The task is to find the shear strain between [110] and [001] at which AlSb (zinc blende) has a minimum direct gap of 3.01 eV, within 0.01 eV. The calculations are carried out with TASK in GPAW 26.7.0. The geometries come from an earlier relaxation with HSE06. The runs are restricted to 0, +0.75, +1.5 and +2.25 %, and no other settings can be used.

The first calculation is made at +1.5 % and gives 2.92 eV. This lies below the target, and one point alone does not tell us which way to move. At +2.25 % we obtain 2.87 eV. From a straight line through the two most recent points, the target lies near +0.15 %. At 0 %, the nearest available setting, the result is 3.01 eV. This result is close enough to the target, so no further runs are needed.